Which of 9 crystals that contain vanadium comes to a maximum atomic spin moment of 0.51 μB, within 0.05 μB, was determined through successive optB86b-vdW calculations in VASP, one candidate per run. The underlying structures are those obtained from an earlier relaxation with PBE. The candidates and their density of states near the Fermi level, as known from earlier calculations, are set out below.

```
candidate  structure  DOS within 0.2 eV of the Fermi level (states/eV per atom)
ZrVPb2S6       P-3m1                                                      0.337
VFeNiGe        F-43m                                                      1.132
VFeCoGe        F-43m                                                      0.521
Ba2ZrVS6       P-3m1                                                      0.360
Sr2ZrVS6       P-3m1                                                      0.371
V2Te3            R-3                                                      1.042
HfV2O6         P-3m1                                                      0.578
VFeIrGe        F-43m                                                      0.808
Ca2ZrVS6       P-3m1                                                      0.389
```

For crystals that contain vanadium, earlier calculations indicate that the maximum atomic spin moment is mostly larger where the density of states near the Fermi level is higher. The search made use of this. For HfV2O6, the first crystal calculated, the maximum atomic spin moment is 1.12 μB. Too high a value calls for a lower density of states near the Fermi level, so ZrVPb2S6, with 0.337 states/eV per atom, follows and gives 0.44 μB. A linear estimate from the two latest results places the target near a density of states near the Fermi level of 0.362 states/eV per atom. The nearest remaining crystal is Ba2ZrVS6 (0.360 states/eV per atom), which yields 0.43 μB. The result for Ba2ZrVS6 moved away from the target, contrary to the rule of thumb, which shows that the density of states near the Fermi level is not the only factor. As the value is below the target, Ca2ZrVS6 is chosen next for its higher density of states near the Fermi level of 0.389 states/eV per atom, and it gives 0.52 μB. This crystal is therefore the one that was sought, and the search ended there.